The strain along [0001] under uniaxial stress at which the maximum zone-centre phonon frequency without LO shift of Al3AsP2 (P3m1) reaches 438.0 cm⁻¹ within 0.8 cm⁻¹ is sought. It is determined by LDA calculations with CP2K. Only -1.5, -0.75, 0, +0.75 and +1.5 % are supported as settings for new runs.

Starting at 0 %, the result is 441.7 cm⁻¹. The value is too high. To find which way to go, a run at +1.5 % is made, giving 433.5 cm⁻¹. A linear estimate from the last two runs puts the target near +0.68 %. At +0.75 %, the closest setting available, 437.6 cm⁻¹ is obtained. With this, 438.0 cm⁻¹ is matched within the tolerance after three runs, and the search is closed.